# Matching a wanted minimum direct gap within films that contain sulfur

Among 12 films that contain sulfur, we look for a minimum direct gap of 2.55 eV within 0.06 eV, calculating one candidate after another with r2SCAN+D3(BJ) in the unnamed plane-wave code. Earlier calculations already provide the mean nearest-neighbour distance for every candidate, listed here.

| candidate | crystal structure | film | mean nearest-neighbour distance (Å) |
|---|---|---|---|
| ZnCdSeS(11-20) | R3m | 12.0 Å | 2.3962 |
| LaSO(110) | Cmce | 8.0 Å | 2.1975 |
| Ag2SnSeS2(100) | Cmc2_1 | 18.3 Å | 2.4399 |
| La4S3N2(100) | Pnnm | 13.6 Å | 2.4970 |
| ZnCd2Se2S(100) | I-4m2 | 4.2 Å | 2.4211 |
| KYS2(11-20) | R-3m | 6.1 Å | 2.7676 |
| ZrSO(100) | P4/nmm | 9.0 Å | 2.2936 |
| Zn5Be15Te2S18(11-20) | – | 9 Å, Te at the surface | 2.0857 |
| BaTiS4(001) | C2/c | 13.9 Å | 2.3154 |
| LiCuS(11-20) | P6_3/mmc | 7.8 Å | 2.2664 |
| Ca2SF2(10-11) | P-3m1 | 9.0 Å | 2.3005 |
| Zr5S2O8(101) | – | 15 Å, S at the surface | 2.1642 |

Earlier results for films that contain sulfur show that those with a larger mean nearest-neighbour distance mostly have a smaller minimum direct gap. This guides the choice of candidates.

1. Starting with Zn5Be15Te2S18(11-20), we obtain 3.17 eV.
2. Since the value is above the target, we turn to LiCuS(11-20), with a larger mean nearest-neighbour distance of 2.2664 Å. It returns 2.57 eV.

This crystal falls within the tolerance and is therefore the match. The search took two runs.